We look for the biaxial strain in the (001) plane that brings the minimum optical phonon frequency of Pt3W (I4/mmm) to 110.6 cm⁻¹ (tolerance 0.5 cm⁻¹), using r2SCAN in the unnamed plane-wave code. Runs are possible only at -2.25, -1.5, -0.75 and 0 %.

The first try uses 0 % and yields 101.0 cm⁻¹. The first run uses the setting at one end of the range and gives a value that is too low. Only settings on one side remain, so -0.75 % comes next. It gives 105.3 cm⁻¹. The linear estimate from the last two runs is about -1.67 %. We run at -1.5 %, the closest available setting, and get 108.6 cm⁻¹. A straight line through the last two runs reaches the target near -1.95 %. The nearest available setting is -2.25 %, which gives 110.9 cm⁻¹. This meets the target of 110.6 cm⁻¹ within the tolerance, and the search stops.